The question addressed here is which biaxial strain in the (001) plane gives NiPtSiGe (Pm) a density of 9.98 g/cm³, to within 0.02 g/cm³. Runs are carried out with PBE in GPAW. The set of permitted settings is limited to -2.4, -1.2, 0, +1.2 and +2.4 %, and any run must use one of these.

Run one is made at +2.4 % and gives 9.87 g/cm³. The value so far is too low. Since stretching a crystal usually lowers its density, the next setting lies on the side this indicates, and +1.2 % gives 9.98 g/cm³. This is within tolerance of the target, so the search ends here.